Goal: among 13 crystals that contain silicon, find one with a band gap of 4.303 eV, within 0.200 eV. Band gap is calculated one candidate at a time with HSE06 in VASP 6.6.1.

Known mean atomic mass for each candidate:

```json
[
  {"candidate": "Si2Bi2O7", "structure": "Fd-3m", "mean atomic mass (u)": 53.3},
  {"candidate": "TiSiO4", "structure": "P6_3mc", "mean atomic mass (u)": 23.3},
  {"candidate": "GaSiO3", "structure": "P-31m", "mean atomic mass (u)": 29.2},
  {"candidate": "ZnSiAsP", "structure": "I2_12_12_1", "mean atomic mass (u)": 49.8},
  {"candidate": "Pt2Si", "structure": "antifluorite", "mean atomic mass (u)": 139.4},
  {"candidate": "SiTe2", "structure": "P4_12_12", "mean atomic mass (u)": 94.4},
  {"candidate": "SrSiAs2", "structure": "I-42d", "mean atomic mass (u)": 66.4},
  {"candidate": "CdCuAgSiTe4", "structure": "I-4", "mean atomic mass (u)": 102.8},
  {"candidate": "SiGe", "structure": "wurtzite", "mean atomic mass (u)": 50.4},
  {"candidate": "SiO2", "structure": "P1", "mean atomic mass (u)": 20.0},
  {"candidate": "Zr2HfSiC4", "structure": "P3m1", "mean atomic mass (u)": 54.6},
  {"candidate": "CdSiSb2", "structure": "I-42d", "mean atomic mass (u)": 96.0},
  {"candidate": "GaSiCN", "structure": "P3m1", "mean atomic mass (u)": 31.0}
]
```

Among crystals that contain silicon, earlier results link a higher mean atomic mass to a smaller band gap in most cases. The search uses this to pick the next candidate.

Run 1, Si2Bi2O7: 3.805 eV. This lies below the target. A crystal with a lower mean atomic mass is tried next: ZnSiAsP, at 49.8 u. The result is 1.873 eV. Against expectation, ZnSiAsP lands further from the target. So mean atomic mass is not the only factor. Result too low. Next candidate SiO2, mean atomic mass 20.0 u, lower than before. Result 7.570 eV. A straight line through the last two results puts the target at a mean atomic mass of about 37.1 u. Closest remaining: GaSiCN (31.0 u), giving 4.173 eV. That matches the target of 4.303 eV, so this crystal is the answer. Search closed after four runs.